# Finding a suitable minimum direct gap among crystals that contain oxygen

One by one, 8 crystals that contain oxygen are calculated with PBEsol0 in the unnamed code, with the goal of finding a minimum direct gap of 6.024 eV within 0.100 eV. The crystal structures entering these calculations had been relaxed with PBE in a prior step. The following table gives the mean atomic mass, already available for all candidates.

```
candidate  structure  mean atomic mass (u)
Ga2SiGeO7         Cm                 32.01
Al2SiGeO7         Cm                 24.24
TaVO5         Pmn2_1                 44.56
In2SiGeO7         Cm                 40.21
HfTiO4          P2/c                 48.39
YAlO3           R-3c                 32.78
SnO2          P3_221                 50.24
Sc2SiGeO7         Cm                 27.51
```

Among crystals that contain oxygen, a higher mean atomic mass has mostly gone together with a smaller minimum direct gap in earlier results, and the search makes use of this.

Starting with HfTiO4, we obtain a minimum direct gap of 5.568 eV.

That falls short of the target, which points to a lower mean atomic mass. The next candidate is In2SiGeO7 (40.21 u), and it yields 4.622 eV.

Contrary to the expected tendency, In2SiGeO7 lies further from the target. The mean atomic mass alone does not decide the outcome, and we continue. Since the value is too low, we move to a crystal with a lower mean atomic mass, namely Ga2SiGeO7 at 32.01 u. Its result is 4.973 eV.

Being below the target, this result leads us to Al2SiGeO7, which has a lower mean atomic mass of 24.24 u. The calculation returns 5.992 eV.

That crystal meets the target within the tolerance, so the search concludes here, having taken four runs.